To find a crystal with a change in volume per atom of -2.3 %, within 0.2 %, candidates from a set of 11 aluminium-doped crystals that contain nitrogen are calculated one by one. The calculations use PET-OMat-S in UPET.

For each candidate, the distance to the site's neighbours is already known from previous calculations. These values are listed below.

```
candidate   crystal structure                      defect  mean distance to neighbours (Å)
Zr3Ge3N8                   C2  Al-doped, cell of 28 atoms                           1.9705
Mg2SiGeN4                P2_1  Al-doped, cell of 32 atoms                           1.9393
GaN               zinc blende  Al-doped, cell of 32 atoms                           1.9096
Si2N2O                 Cmc2_1  Al-doped, cell of 30 atoms                           1.8229
CdCN2                    R-3m  Al-doped, cell of 64 atoms                           1.7327
Si3Ge2SnN8                 Pm  Al-doped, cell of 28 atoms                           1.8766
Sn3N4                  P6_3/m  Al-doped, cell of 28 atoms                           1.9018
Sc5In3N8                   Cm  Al-doped, cell of 32 atoms                           2.1730
SiGeN2O                    Cm  Al-doped, cell of 30 atoms                           1.8273
SiGeSnN4                 Imma  Al-doped, cell of 28 atoms                           2.0183
Ge3Sn3N8                   C2  Al-doped, cell of 28 atoms                           1.8849
```

Within aluminium-doped crystals that contain nitrogen, previous results show an opposite trend between the two properties: as the distance to the site's neighbours increases, the change in volume per atom mostly decreases. The next candidate is chosen with this in mind.

1. The search starts with Al-doped GaN, whose change in volume per atom turns out to be -0.6 %.
2. That is above the target. The next candidate therefore has a larger distance to the site's neighbours: Al-doped SiGeSnN4, at 2.0183 Å, which gives -0.1 %.
3. The result for Al-doped SiGeSnN4 moved away from the target, against the rule of thumb. So the distance to the site's neighbours is not all that counts, and the search continues. To bring the result down, the search picks a crystal with a larger distance to the site's neighbours: Al-doped Sc5In3N8 (2.1730 Å). It gives -2.2 %.

The search stops here, since this crystal is the one that was looked for.